The question is which share of N replaced by B gives ZrN (rock salt) a lattice parameter a of 4.5680 Å, within 0.0030 Å. Runs at several settings with PBEsol in Quantum ESPRESSO 7.5 answer it. For reference, the available settings are 0, 6.25, 12.5 and 25 %, and no others.

The search starts at 25 %, with a result of 4.6178 Å. A value above the target at the outermost setting leaves settings on one side only. The next, 6.25 %, yields 4.5696 Å. That is close enough to the target of 4.5680 Å, and the search stops here.